Target: a mean nearest-neighbour distance of 2.5870 Å ± 0.0005 Å for AlRu (CsCl type). The setting varied is strain along [001] under uniaxial stress, and each run is a PET-MAD-S 1.6 calculation in UPET. The available settings are limited to -1.6, -0.8, 0, +0.8 and +1.6 %.

Starting at +0.8 %, the value obtained is 2.5842 Å. The current value is too low, and stretching a crystal usually moves its atoms apart. The search therefore continued with +1.6 %, which produced 2.5870 Å. The result falls within the tolerance, which completes the search.